### Adjustment of strain along [111] under uniaxial stress to reach a set volume per atom for Li2Se (antifluorite)

The question was at which strain along [111] under uniaxial stress the volume per atom of Li2Se (antifluorite) would be 17.638 Å³, with a tolerance of 0.020 Å³. It was answered by runs with PBEsol in GPAW 26.7.0. The runs were restricted to the following settings: -2, -1, 0, +1 and +2 %.

A first calculation at 0 % yielded 17.799 Å³.

-1 % was tried next and gave 17.689 Å³. It had been chosen because the value was too high and because stretching a crystal usually gives it more volume.

The direction was right but the step too short, and a run further on, at -2 %, followed, giving 17.582 Å³.

Neither -2 % nor -1 % gave a result within the tolerance, although the two settings were neighbours and their results enclosed the target of 17.638 Å³. Of the two, -1 % was closer, with 17.689 Å³. The target would have been reached at about -1.5 % on a straight line between them.